## ZrVSiGe (Pmm2): adjusting pressure to reach a set mean nearest-neighbour distance

At what pressure does ZrVSiGe (Pmm2) have a mean nearest-neighbour distance of 2.550 Å, within 0.002 Å? PET-MAD-S 1.6 runs in UPET 0.3.1 are used to find out. Runs are possible only at 0, 2.5, 5, 7.5 and 10 GPa.

At 0 GPa, the first result is 2.575 Å.
The value so far is too high. Since pressure usually brings the atoms closer together, the next setting is 2.5 GPa. It gives 2.562 Å.
The last two results, joined by a straight line, point to about 4.8 GPa. At 5 GPa, the closest setting, the value is 2.550 Å.
Here the search ends, since the result is within the tolerance.